The task is to pick, from 13 point defects in crystals that contain tellurium, a crystal whose change in volume per atom is −1.4 %, within 0.3 %. The change in volume per atom is computed with HSE06 in VASP, one candidate after another.

The distance to the site's neighbours values below come from earlier calculations, one for each candidate.

| candidate | crystal structure | defect | mean distance to neighbours (Å) |
|---|---|---|---|
| Ga2CuAgTe2Se2 | C2 | 10% Zn | 2.548 |
| MgTe | R3m | Se-doped, cell of 42 atoms | 2.617 |
| GaCuTe2 | I-42d | Zn-doped, cell of 40 atoms | 2.666 |
| MgCu2GeTe4 | I-42m | 25% As | 2.436 |
| CuAgHgSnTe4 | I-4 | Mg-doped, cell of 40 atoms | 2.781 |
| Te | P3_121 | 11.1% Be | 2.399 |
| CdCuAgSiTe4 | I-4 | Au-doped, cell of 40 atoms | 2.753 |
| Cd4Te3S | Pmm2 | Cl-doped, cell of 32 atoms | 2.887 |
| PbTe | rock salt | Ca-doped, cell of 32 atoms | 3.221 |
| CdTe | wurtzite | Sn-doped, cell of 36 atoms | 3.062 |
| Mg2AlAgTe4 | I-42m | Sb-doped, cell of 40 atoms | 2.778 |
| AgInTe2 | P-4m2 | Si-doped, cell of 32 atoms | 2.588 |
| ZnTe | zinc blende | 12.5% Cl | 2.647 |

Earlier results for point defects in crystals that contain tellurium suggest that a larger distance to the site's neighbours usually goes with a larger change in volume per atom, and we use that to guide the choice. Starting with Sn-doped CdTe, the calculated change in volume per atom is 1.6 %. The value is above the target. A crystal with a smaller distance to the site's neighbours is needed, so I took Mg-doped CuAgHgSnTe4 (distance to the site's neighbours of 2.781 Å), and it gives 2.4 %. The result for Mg-doped CuAgHgSnTe4 moved away from the target, against the rule of thumb, so the distance to the site's neighbours is not the only thing that matters here. Since the result is too high, I moved to a crystal with a smaller distance to the site's neighbours, namely MgCu2GeTe4 with 25% As (2.436 Å), which gives −6.4 %. From a straight line through the two most recent results, the target should sit at a distance to the site's neighbours of about 2.632 Å. The best match left is ZnTe with 12.5% Cl at 2.647 Å, giving −0.2 %. Fitting a straight line to the last two results suggests a distance to the site's neighbours of about 2.606 Å. Among the remaining candidates, Se-doped MgTe (2.617 Å) is nearest, and it gives −1.2 %. So this is the one, and the search ends after five runs.